The aim is to find, among 15 films that contain antimony, a crystal whose work function is 4.716 eV to within 0.060 eV. Each candidate is calculated in turn with PBEsol using VASP.

Here are the values of mean nearest-neighbour distance for the candidates, all from earlier calculations:

| candidate | crystal structure | film | mean nearest-neighbour distance (Å) |
|---|---|---|---|
| LaSb(110) | rock salt | 11.4 Å | 3.18 |
| AlSb(100) | I-4m2 | 10.9 Å | 2.82 |
| NiSnSb2(11-20) | R3m | 8.4 Å | 2.55 |
| CrSb2(001) | Pnnm | 4.7 Å | 2.62 |
| Ga2In3Sb5(100) | C2 | 5.0 Å | 2.76 |
| InNi2Sb(100) | Pmn2_1 | 3.8 Å | 2.49 |
| BiSb(001) | P2/m | 19.2 Å | 2.95 |
| GaIn2Sb2As(010) | Imm2 | 11.4 Å | 2.75 |
| Na3Sb(10-10) | P6_3/mmc | 9.2 Å | 2.96 |
| CrFeSb2(10-10) | P-3m1 | 13.6 Å | 2.56 |
| AuSbTe2(11-20) | R3m | 8.3 Å | 2.73 |
| AlNi2AuSb2(11-20) | R3m | 4.2 Å | 2.44 |
| SrAl2InSb(11-20) | P3m1 | 9.0 Å | 2.88 |
| Ni2PdSb4(001) | C2/m | 10.6 Å | 2.55 |
| Ni3Sb4(001) | C2/m | 10.4 Å | 2.54 |

The choice of candidates is guided by earlier results for films that contain antimony, in which a larger mean nearest-neighbour distance has mostly gone together with a smaller work function. The first candidate is Na3Sb(10-10), and its work function comes out at 3.142 eV. As the result lies below the target, the search continues with AlNi2AuSb2(11-20), where the mean nearest-neighbour distance is smaller at 2.44 Å, and obtains 4.705 eV. This is the one we were after, which ends the search after two runs.